Band gap of ZrHf2Se6 (P-3m1) as a function of biaxial strain in the (0001) plane

We want to know the biaxial strain in the (0001) plane at which ZrHf2Se6 (P-3m1) has a band gap of 0.329 eV, to within 0.010 eV. The runs below were done with r2SCAN in VASP. The atomic positions and cell shapes were taken from a prior relaxation with PBE+D3(BJ). Results can be looked up for the settings -1.2, 0, +1.2 and +2.4 %, but not for any intermediate setting.

The first run, at +1.2 %, gives 0.487 eV. Too high. Since one point says nothing about the direction, we make a second run at +2.4 %, which gives 0.522 eV. The change went the wrong way, so we reverse and run at 0 %, which yields 0.447 eV.

The last step went the right way but not far enough, so the next run is at -1.2 %, further on. It gives 0.328 eV. With this result the target of 0.329 eV is met, and the search ends. Interpolation between the runs places an exact 0.329 eV at about -1.19 %.